# Biaxial strain in the (11-20) plane and the band gap of AlN (wurtzite)

We seek the biaxial strain in the (11-20) plane at which AlN (wurtzite) has a band gap of 4.282 eV, within 0.007 eV. The answer comes from PBEsol calculations in Elk 10.4.9. The crystal structures had been relaxed with r2SCAN before these calculations. The available settings are -2.4, -1.6, -0.8 and 0 %. No others can be used.

The search begins at -0.8 %, with a result of 4.238 eV. This is too low. One run does not show which way to go. So a second run is made at 0 %. It gives 4.179 eV. By a linear estimate from the last two runs, the target lies near -1.40 %. The closest setting is -1.6 %. Its result is 4.286 eV. This is close enough to the target of 4.282 eV. The search stops here.